The question addressed here is which shear strain between [11-20] and [1-100] gives CsCdBr3 (P6_3/mmc) a mean nearest-neighbour distance of 2.970 Å, to within 0.001 Å. Runs are carried out with PBEsol in VASP 6.6.1. The available runs are restricted to 0, +1.8, +3.6 and +5.4 %.

The search begins at +3.6 %, where the value is 2.963 Å.

This is below the target, and a single run does not show which way to move, so a second run is made at 0 %. It gives 2.977 Å.

On a linear estimate from the two most recent runs, the target lies near +1.8 %. A run at +1.8 %, the nearest available setting, gives 2.970 Å.

This is within tolerance of the target, so the search ends here.